## Finding the biaxial strain in the (001) plane that gives Co3NiSi8 (Cmmm) a chosen volume per atom

We want to know at which biaxial strain in the (001) plane the volume per atom of Co3NiSi8 (Cmmm) reaches 12.686 Å³, within 0.030 Å³. We answer this with PET-MAD-S 1.6 calculations in UPET. Runs are available at -1.6, -0.8, 0, +0.8 and +1.6 % and at no other settings.

The search opens with a run at 0 %, which gives 12.546 Å³.

The value obtained so far is too low. Since stretching a crystal usually gives it more volume, the next run uses +0.8 %, which gives 12.669 Å³. This is within the tolerance, so the search is complete.